This search targets a volume per atom of 29.01 Å³, within 0.08 Å³, for GaSb (zinc blende), varying the biaxial strain in the (111) plane. All runs use PBEsol in Quantum ESPRESSO. Runs can be performed at -1.2, 0, +1.2 and +2.4 %, and at no other setting.

The first run, at 0 %, gives 28.44 Å³. It is known that stretching a crystal usually gives it more volume. As the value was too low, the search moved to +2.4 %, and the result was 29.48 Å³. A straight line through the last two runs reaches the target at about +1.3 %. The nearest available setting is +1.2 %, which gives 28.96 Å³. This meets the target within the tolerance. In total, three runs were needed.